## Finding the share of Si replaced by Ge that gives SiC (zinc blende) a chosen density

This section searches for the share of Si replaced by Ge that brings the density of SiC (zinc blende) to 5.443 g/cm³, to within 0.100 g/cm³, using LDA calculations in GPAW. Runs are possible at 0, 25, 50, 75 and 100 %, and not at any setting in between.

A first run is made at 0 %. It gives 3.262 g/cm³. The search began at the edge of the available settings, where the result came out too low. This leaves one direction open, and the run with 50 % gives 4.729 g/cm³. A linear estimate from the last two results places the target near 74 %, so the next run is at 75 %, the closest setting. It gives 5.382 g/cm³. This is within the tolerance of the target, so the search ends after three runs.